To find the biaxial strain in the (100) plane at which WMoO6 (Imma) has a volume per atom of 14.214 Å³ (within 0.020 Å³), calculations were run with PET-OMAD-S using UPET 0.3.1. The data set contains runs for -0.5, 0, +0.5 and +1 %, and for no other settings.

The search starts at 0 %, where the result is 13.950 Å³. At this point the value is too low. The search continues on the side given by the fact that stretching a crystal usually gives it more volume, which leads to +1 % and a result of 14.214 Å³. That lies close enough to the target of 14.214 Å³, so no further runs are needed.